### Locating the biaxial strain in the (100) plane that sets the in-plane stress of Cd2Hg2Te3S (Pm)

We searched for the biaxial strain in the (100) plane at which the in-plane stress of Cd2Hg2Te3S (Pm) equals 0.431 GPa to within 0.090 GPa. All runs used PW91 as implemented in SIESTA 5.4.2. No setting other than -2.4, -1.2, +1.2 and +2.4 % is accessible to the calculations.

The first run, at +2.4 %, gave 0.800 GPa. So far the result is too high. It is known that more stretching needs more tensile stress. The search therefore moves to -1.2 %. There the value is -0.452 GPa. From the last two runs, a linear estimate puts the target at about +1.3 %. The run at the nearest setting, +1.2 %, yielded 0.429 GPa. This lies within the tolerance of the target value. No further runs are needed.